**Finding the share of Mg replaced by Cd at which Mg3ZnO4 (Pmmm) reaches a target lattice parameter c**

I looked for the share of Mg replaced by Cd that brings the lattice parameter c of Mg3ZnO4 (Pmmm) to 6.4691 Å, within 0.0300 Å, using r2SCAN in the unnamed code and trying one setting after another. I should add that I can only run the calculations at 0, 33.3, 66.7 and 100 % and at nothing in between.

My starting point was 66.7 %, and the result there was 6.3911 Å.

This was below the target, but with only one run I could not tell which direction to take, so I tried 0 % next and got 5.9680 Å.

The change went the wrong way, so I turned around and ran 100 %. That gave 6.5404 Å.

The search ended without a match. The target of 6.4691 Å lies between the results for the neighbouring settings 66.7 % and 100 %, but neither comes within the tolerance. 100 % is the closer one, giving 6.5404 Å. Interpolating linearly between the two, the target would be reached at about 84 %.

To keep things in one place, I have collected all of those runs below, in the order they were made.

```
share replaced (%)   c (Å)
66.7                6.3911
0                   5.9680
100                 6.5404
```